Out of 11 crystals of four elements, one with a mean nearest-neighbour distance of 2.7531 Å is sought, within 0.0400 Å. Each candidate is calculated in turn with TM in VASP.

For each candidate, the mean atomic mass is already available:

<table>
<tr><th>candidate</th><th>structure</th><th>mean atomic mass (u)</th></tr>
<tr><td>La2SnPbO2</td><td>P4mm</td><td>105.95</td></tr>
<tr><td>K2NbRuO6</td><td>Fm-3m</td><td>36.82</td></tr>
<tr><td>MgV2ZnO6</td><td>Amm2</td><td>28.76</td></tr>
<tr><td>Sr2TiRuO6</td><td>Fm-3m</td><td>42.02</td></tr>
<tr><td>Ba2LaTaO6</td><td>C2/m</td><td>69.05</td></tr>
<tr><td>AlCd2CuSe4</td><td>I-4</td><td>78.90</td></tr>
<tr><td>RhIrWMo</td><td>Pmmm</td><td>143.73</td></tr>
<tr><td>In2Au2SnSb</td><td>P-4m2</td><td>144.01</td></tr>
<tr><td>LaLuNb2S8</td><td>I-4</td><td>63.01</td></tr>
<tr><td>AlSiCN</td><td>P3m1</td><td>20.27</td></tr>
<tr><td>IrRuWMo</td><td>Pmmm</td><td>143.27</td></tr>
</table>

Earlier results for crystals of four elements show that those with a higher mean atomic mass mostly have a larger mean nearest-neighbour distance. This guides the choice of the next candidate. K2NbRuO6 is calculated first. The result is 2.1228 Å. Too low. The search moves to a higher mean atomic mass and takes La2SnPbO2 (105.95 u). Its result is 2.6359 Å. The value lies below the target, so the next candidate needs a higher mean atomic mass. IrRuWMo, with 143.27 u, gives 2.7427 Å. This crystal is the one that was looked for, and the search ends after three runs.